We search 12 crystals of space group P3m1 for a crystal with a mean nearest-neighbour distance of 2.6692 Å, accepting deviations up to 0.0200 Å. Each candidate is calculated separately with PBE+D3(BJ) in GPAW 26.7.0.

Already available for every candidate is the mean atomic mass, listed in the following table.

```json
[
  {"candidate": "Nb3VTe4Se4", "mean atomic mass (u)": 96.3},
  {"candidate": "Pt3Se5S", "mean atomic mass (u)": 112.5},
  {"candidate": "WMoTe2SeS", "mean atomic mass (u)": 107.7},
  {"candidate": "NbW3Se2S6", "mean atomic mass (u)": 82.9},
  {"candidate": "HfTaVSe6", "mean atomic mass (u)": 98.2},
  {"candidate": "ZnPb2I6", "mean atomic mass (u)": 137.9},
  {"candidate": "HfPd2Te4Se2", "mean atomic mass (u)": 117.7},
  {"candidate": "GaInP2", "mean atomic mass (u)": 61.6},
  {"candidate": "TiSn3Se3S5", "mean atomic mass (u)": 66.8},
  {"candidate": "Mg2AsBr", "mean atomic mass (u)": 50.9},
  {"candidate": "NbReSeS3", "mean atomic mass (u)": 75.7},
  {"candidate": "BiPTe", "mean atomic mass (u)": 122.5}
]
```

Since earlier results for crystals of space group P3m1 show a larger mean nearest-neighbour distance mostly accompanying a higher mean atomic mass, this relation serves as a guide in the search.

As the first candidate we take BiPTe. Its mean nearest-neighbour distance comes out at 2.8241 Å.

To bring the value down toward the target, a crystal with a lower mean atomic mass is chosen next: HfTaVSe6, at 98.2 u, which gives 2.5855 Å.

From the last two results on a straight line, the target lies at about 106.7 u in mean atomic mass. The run on WMoTe2SeS (107.7 u) gives 2.5577 Å.

With WMoTe2SeS the value moved in the wrong direction, so the mean atomic mass alone does not decide the result. Nevertheless, the search is continued. To raise the value toward the target, a crystal with a higher mean atomic mass is chosen next: HfPd2Te4Se2, at 117.7 u, which gives 2.6887 Å.

That agrees with the target of 2.6692 Å closely enough, so this is the crystal in question, and the search stops.